Candidate search for a given density of states near the Fermi level among crystals of the NiAs type

Which of 10 crystals of the NiAs type has a density of states near the Fermi level of 0.45 states/eV per atom, within 0.01 states/eV per atom? The density of states near the Fermi level is calculated with optB88-vdW in VASP 6.6.1 for one candidate at a time.

Earlier calculations give the following values of volume per atom for the candidates.

```
candidate  volume per atom (Å³)
MnAs                     15.784
PtSn                     20.901
NiS                      13.502
NiSb                     17.750
NiTe                     18.794
PtSb                     21.659
InAs                     24.266
PdSb                     21.237
NiSe                     15.640
NiBi                     19.900
```

Earlier results for crystals of the NiAs type show that those with a larger volume per atom mostly have a lower density of states near the Fermi level. This guides the choice of candidates.

1. Starting with PdSb, the calculation gives 0.47 states/eV per atom.
2. Too high. Next is PtSb, with the larger volume per atom of 21.659 Å³, giving 0.48 states/eV per atom.
3. For PtSb the result moved the wrong way. This shows that volume per atom alone does not determine the outcome. The search continues. A candidate with a larger volume per atom should bring the value down. The next one is InAs, whose volume per atom is 24.266 Å³, and it gives 0.45 states/eV per atom.

This crystal matches the target of 0.45 states/eV per atom. The search ends after three runs.